We want to find the biaxial strain in the (001) plane that brings the density of KMgSb (P4/nmm) to 3.55 g/cm³, within 0.01 g/cm³. The density is calculated with LDA, using VASP. Calculations can be run only at the following settings: -4.5, -3, -1.5 and 0 %.

A first run at 0 % gives 3.43 g/cm³. So far the result is too low. It is known that stretching a crystal usually lowers its density, and this points to −1.5 % as the next setting. That run gives 3.49 g/cm³. The straight line through the last two points crosses the target at about −3.0 %. Running at −3 %, the closest available setting, gives 3.56 g/cm³. This meets the tolerance, and no further runs are needed.